Choice of strain along [010] under uniaxial stress for a target volume per atom in PbZrO3 (Pnma)

The strain along [010] under uniaxial stress at which the volume per atom of PbZrO3 (Pnma) equals 14.03 Å³, to within 0.01 Å³, is found by calculations in VASP with PBEsol. Admissible settings: 0, +1, +2 and +3 %. No intermediate values can be computed.

A first calculation at 0 % returns 13.93 Å³. The value so far is too low. Since stretching a crystal usually gives it more volume, the next run uses +1 %. It gives 13.98 Å³.

The linear estimate from the last two runs is about +2.0 %. The next run is at the nearest setting, +2 %, and gives 14.03 Å³. The deviation from the target 14.03 Å³ is within the tolerance. The search ends here.